Calculations with PBEsol in the unnamed plane-wave code are made one candidate at a time to find which of 9 crystals that contain yttrium has an elastic constant C12 of 48.50 GPa, within 4.00 GPa.

The formation energy of each candidate is known from earlier calculations and is listed below.

<table>
<tr><th>candidate</th><th>structure</th><th>formation energy (eV/atom)</th></tr>
<tr><td>YSc2Al2N5</td><td>R-3m</td><td>-1.5990</td></tr>
<tr><td>YNbN2</td><td>P6_3/mmc</td><td>-1.6317</td></tr>
<tr><td>ErYCu2</td><td>Heusler</td><td>-0.2415</td></tr>
<tr><td>Ba2YNbO6</td><td>P4/mmm</td><td>-3.0636</td></tr>
<tr><td>Y2O3</td><td>P-3m1</td><td>-3.6080</td></tr>
<tr><td>YSc2GaN4</td><td>I4/mmm</td><td>-1.4159</td></tr>
<tr><td>Y2GaInO6</td><td>R3</td><td>-2.6397</td></tr>
<tr><td>YPd2Si2</td><td>I4/mmm</td><td>-1.0195</td></tr>
<tr><td>YBi</td><td>rock salt</td><td>-0.9652</td></tr>
</table>

As a guide, earlier data on crystals that contain yttrium show that the elastic constant C12 is mostly lower for those whose formation energy is higher.

The first candidate is YSc2Al2N5, with a calculated elastic constant C12 of 130.19 GPa. The value lies above the target, so ErYCu2, whose formation energy is higher at -0.2415 eV/atom, is calculated next. It gives 51.16 GPa. The result agrees with the target of 48.50 GPa within the tolerance. The search ends with this crystal.